## The biaxial strain in the (001) plane at which V3Co4NiSi4 (Pm) reaches a chosen maximum atomic spin moment

Using PBE in VASP, we calculate the maximum atomic spin moment of V3Co4NiSi4 (Pm) at several values of the biaxial strain in the (001) plane until it reaches 0.666 μB, within 0.005 μB. Here the available settings are -2.4, -1.6, -0.8 and 0 %, and results exist for no others.

Starting at 0 %, the result is 0.762 μB.

We started at one end of the available settings, and the value there is too high. Only the settings on the opposite side can help, so the next run uses -0.8 % and yields 0.723 μB.

A linear estimate based on the last two runs gives about -1.97 %. The nearest possible setting, -1.6 %, yields 0.691 μB.

Drawing a straight line through the last two results, we expect the target near -2.22 %. We therefore run at -2.4 %, the closest available setting, and obtain 0.665 μB.

Since this lies within the tolerance of the target value, we stop here, having made four runs in total.